Which of 10 crystals that contain nitrogen has a Young's modulus of 374.14 GPa, within 9.00 GPa? We calculate the Young's modulus of one candidate at a time with MACE-MPA-0 in MACE.

From earlier calculations, the volume per atom of each candidate is known. The values are as follows.

| candidate | structure | volume per atom (Å³) |
|---|---|---|
| ZrRuMo4N6 | P3m1 | 10.32 |
| V4CN3 | Cmmm | 8.70 |
| Zr5VN6 | C2/m | 11.80 |
| AlB2N3 | I-4m2 | 7.37 |
| TiNb2CN2 | P-3m1 | 10.60 |
| Nb4VC2N3 | P-6m2 | 10.82 |
| Hf4Ru2BN | P-3m1 | 15.40 |
| ZrHfN2O | Cm | 12.27 |
| InN | rock salt | 12.93 |
| HfTi2CN2 | P-3m1 | 10.52 |

The search draws on a trend in earlier results for crystals that contain nitrogen. Those with a larger volume per atom mostly show a lower Young's modulus.

We begin with HfTi2CN2, which gives 433.27 GPa. Too high. We turn to Zr5VN6, whose volume per atom is larger at 11.80 Å³, and obtain 311.60 GPa. A linear estimate from the last two results points to a volume per atom near 11.14 Å³. The closest candidate left is Nb4VC2N3, at 10.82 Å³, which yields 370.60 GPa. That matches the target of 374.14 GPa, and the search ends after three runs.